This brief records a search for the strain along [1-100] under uniaxial stress that brings the mean nearest-neighbour distance of SiC (P-6m2) to 1.778 Å, to within 0.001 Å, using rev-vdW-DF2 as implemented in VASP. Only the settings -2, -1, 0, +1 and +2 % are accessible to the calculations.

Starting at 0 %, the value obtained is 1.788 Å. At this stage the result is too high. It is known that stretching a crystal usually moves its atoms apart. The search therefore moves to -1 %, where the value is 1.778 Å. This meets the target within the tolerance. The search concludes after two runs.